# B6P (R-3m): setting the volume per atom by way of the biaxial strain in the (0001) plane

For B6P (R-3m), where does the volume per atom hit 8.728 Å³, to within 0.030 Å³, as we vary the biaxial strain in the (0001) plane? We find out with r2SCAN in GPAW. Now, runs can be done at -1.2, 0, +1.2 and +2.4 %, but not at any other setting.

The first run is at +1.2 %, and it comes out at 8.883 Å³. What we have so far is too high. Physics helps here: stretching a crystal usually gives it more volume. Following that, the next setting is 0 %, and it gives 8.707 Å³. That result is within the tolerance, and the search ends.